I search for the thickness of a hydrogen-capped film with (110) faces that brings the ionisation energy of Si (diamond) to 4.91 eV ± 0.02 eV, calculating with SCAN in GPAW 26.7.0. Available settings: 3.8, 5.8, 7.7 and 9.6 Å. Calculations at other settings are not possible.

My first run is at 7.7 Å. It gives 4.96 eV. The value is above the target. To find the direction, I run a second point at 9.6 Å, which gives 4.90 eV. The value is close enough to 4.91 eV, so I end the search after two runs.